At which biaxial strain in the (0001) plane does Si2Ge3 (R-3m) reach a strain normal to the plane of -0.639 %, within 0.100 %? We settle this with PET-OMAD-S calculations done in UPET. We can run the calculation at -2.4, -1.2, +1.2 and +2.4 %, but not at settings between these values.

Our first calculation was done at +2.4 %. It gives -1.133 %. Our current value was too low. Physics helps here: a crystal that is stretched in a plane usually gets thinner across it. That fixes the side of the next setting, -1.2 %, and the run there gave 0.613 %. Drawing a straight line through the last two results puts the target at roughly +1.4 %. The next run was therefore at +1.2 %, the nearest available setting, and gives -0.579 %. This lies close enough to the target value of -0.639 %, so no further runs are needed.